Here the pressure is varied until the volume per atom of MgO (rock salt) comes to 9.53 Å³, allowing 0.02 Å³ either way. Each run is a PBE calculation in the unnamed plane-wave code. Runs can be set up at -2, -1, 0, 0.3, 0.7, 1.5, 3, 5, 7.5 and 10 GPa, but not at any setting other than these.

A first run at 0 GPa comes out at 9.62 Å³.
Here it helps to recall that pressure lowers the volume per atom. The value is currently too high, so the next run uses 0.7 GPa and gives 9.58 Å³.
From a straight line through the two most recent results, the target should be at about 1.58 GPa. The run at 1.5 GPa, as close as possible to that, gives 9.53 Å³.
That is within tolerance of the target, so the search stops here.